The question here is which of 14 films that contain indium has an electron affinity of 3.15 eV, within 0.06 eV. The electron affinity is calculated one candidate at a time with PBEsol in GPAW. Structural relaxation had been done separately, with r2SCAN, prior to the calculations reported here. For each candidate, the band gap is already known from previous calculations. The values are:

```
candidate       crystal structure    film  band gap (eV)
AlGaInP3(010)                  Cm   7.9 Å            1.4
InAlN2(11-20)                P3m1   8.3 Å            0.8
LiInO2(110)              I4_1/amd   9.2 Å            1.6
InCl(001)                    Cmcm   6.7 Å            2.0
InTlS2(100)                I4/mcm   7.7 Å            1.3
AlIn2As3(010)                Imm2  18.9 Å            0.7
InHO2(100)                 Pmn2_1  10.0 Å            1.6
AlInAsP(100)               Pmn2_1   4.1 Å            1.9
InSb(110)             zinc blende  11.7 Å            0.6
AlIn2Sb3(010)                Imm2   6.8 Å            0.3
In2AsN(100)                Pmn2_1   3.9 Å            1.7
Ga2InAs2P(100)               Imm2   6.1 Å            0.5
NaInSe2(11-20)               R-3m   4.0 Å            2.2
AlGaIn2P4(010)                 Cm  10.1 Å            1.1
```

Among films that contain indium, a larger band gap has mostly gone together with a smaller electron affinity in earlier results. The search uses this as a guide. Starting with LiInO2(110), we obtain an electron affinity of 3.89 eV. This is too high, so a crystal with a larger band gap is next: InCl(001), whose band gap is 2.0 eV. It gives 3.15 eV. It matches the target of 3.15 eV within the tolerance, and the search stops after two runs.